Suppose we need the minimum direct gap of V2Cd2O7 (C2/m) to be 2.25 eV, to within 0.01 eV. At which biaxial strain in the (001) plane does that happen? Calculations with PBEsol in VASP can tell us. In this tutorial, the only settings we can run are -3.6, -2.4, -1.2 and 0 %.

To begin, a run at 0 % yields 2.53 eV. With the first run at the end of the range and its value too high, the settings on one side are all that is left. The run with -1.2 % gives 2.44 eV.

Using a straight line through the two latest results, the estimate is about -3.7 %. The closest setting we can use is -3.6 %, and it yields 2.25 eV. That is within the tolerance of the target, so the search is finished.